**AgW6 (Fmmm): adjusting biaxial strain in the (100) plane to reach a set in-plane stress**

This search aimed to find the biaxial strain in the (100) plane that brings the in-plane stress of AgW6 (Fmmm) to −3.066 GPa, within 0.600 GPa. All runs used PBE in SIESTA. Calculations could be set up at -1.6, -0.8, +0.8 and +1.6 % and at no other settings.

At +1.6 %, the first calculation gave 6.152 GPa.
Because more stretching needs more tensile stress and the last result was too high, the next setting followed directly: −0.8 %. Its run gave −3.132 GPa.
The value was within the tolerance, so we stopped after two runs.
Exactly −3.066 GPa would lie at about −0.783 %, interpolated between the runs.